## The pressure that gives BaLiAs (P-6m2) a chosen mean nearest-neighbour distance

The mean nearest-neighbour distance of BaLiAs (P-6m2) should come to 2.8177 Å, within 0.0020 Å. The pressure that achieves this is sought with LDA in SIESTA 5.4.2. At 0, 0.5, 1 and 1.5 GPa a run is possible, and at no other setting.

Starting at 0 GPa yields 2.8482 Å.
So far the result is too high, and pressure usually brings the atoms closer together. That points to 0.5 GPa, which gives 2.8373 Å.
The last two results, joined by a straight line, point to about 1.40 GPa. At 1.5 GPa, the closest setting, the value is 2.8169 Å.
Here the search ends, since the result is within the tolerance.

Below, each run from the text above appears in sequence.

\begin{tabular}{lr}
\hline
pressure (GPa) & mean nearest-neighbour distance (Å) \\
\hline
0 & 2.8482 \\
0.5 & 2.8373 \\
1.5 & 2.8169 \\
\hline
\end{tabular}